We want to find the biaxial strain in the (111) plane that brings the band gap of ZnS (zinc blende) to 2.160 eV, with a tolerance of 0.004 eV, using PBE calculations in Elk. The crystal structures used here had been relaxed beforehand with another method, r2SCAN. The setting cannot be varied freely here, because results can be obtained at -1, -0.5, 0, +0.5 and +1 % and at no other values.

A first calculation at 0 % yields 2.148 eV.

That lies too low, but with only one result we cannot yet tell which way to move. A second run at -1 % gives 2.173 eV.

A straight line through the last two runs reaches the target at about -0.48 %. The nearest available setting is -0.5 %, and it gives 2.162 eV.

That is close enough to 2.160 eV to meet the tolerance, and the search is therefore finished.